The question is at which pressure the density of Al4Te2SeS (P3m1) comes to 3.78 g/cm³, within 0.01 g/cm³. It is settled by PBE+D3(BJ) calculations run in VASP. Runs are possible only at 0, 0.5, 1 and 2 GPa.

Run one is at 0 GPa and gives 3.71 g/cm³. Pressure raises the density. With the current value too low, that points to 1 GPa, which gives 3.83 g/cm³. The last two runs give a linear estimate of about 0.58 GPa. Nearest available: 0.5 GPa, with 3.77 g/cm³. Target reached within the tolerance after three runs, so no further runs are needed.